The task is to find the strain along [010] under uniaxial stress at which Ga3In5Te3Se5 (Cm) has a band gap of 0.26 eV, to within 0.01 eV. I use PBE+D3(BJ) in GPAW for the runs. In this workflow I am limited to the settings -3, -2, -1 and 0 %.

The run at 0 % comes first and gives 0.17 eV. Because the first run, at the end of the range, gave a value that was too low, I could only move in one direction. I chose −1 % and obtained 0.24 eV. Moving the same way again, I run at −3 %, since the last step did not go far enough. The result is 0.36 eV. Since the target falls between the values at −3 % and −1 %, I try −2 % next and get 0.30 eV. Between the neighbouring settings −2 % and −1 % the result passes 0.26 eV, but it lands within the tolerance at neither. The nearest result is 0.24 eV, at −1 %. A straight-line estimate places the target at about −1.3 %.

All runs described so far are summarized below, listed in the order they were made.

| strain (%) | band gap (eV) |
|---|---|
| 0 | 0.17 |
| −1 | 0.24 |
| −3 | 0.36 |
| −2 | 0.30 |